Selecting from crystals of space group Cm that contain sulfur by effective hole mass

There are 10 crystals of space group Cm that contain sulfur to choose from. We want an effective hole mass of 0.363 mₑ, with a tolerance of 0.010 mₑ. VASP computes one candidate at a time with r2SCAN. Each candidate's band gap was calculated before. The values are listed here.

\begin{tabular}{lr}
\hline
candidate & band gap (eV) \\
\hline
Zn4SeS3 & 2.35 \\
Pb6Te3SeS2 & 0.92 \\
Zn2Cd9HgS12 & 1.50 \\
SnPb5Se3S3 & 0.51 \\
Sc2AlGaS6 & 0.98 \\
Mg2Cd4Te5S & 1.57 \\
Mg3Zn2HgSe2S4 & 1.79 \\
CdHgS2 & 0.65 \\
Cd3HgSe2S2 & 0.76 \\
Cd3SeS2 & 1.34 \\
\hline
\end{tabular}

The choice rests on earlier results for crystals of space group Cm that contain sulfur. There, a larger band gap mostly comes with a larger effective hole mass. First candidate: Mg3Zn2HgSe2S4, with an effective hole mass of 0.540 mₑ. Too high. The next candidate needs a smaller band gap. We take Zn2Cd9HgS12, at 1.50 eV. The result is 0.403 mₑ. Draw a straight line through the last two points. It meets the target near a band gap of 1.42 eV. Cd3SeS2 is closest, at 1.34 eV, and yields 0.369 mₑ. That is the crystal we wanted. The search took three runs.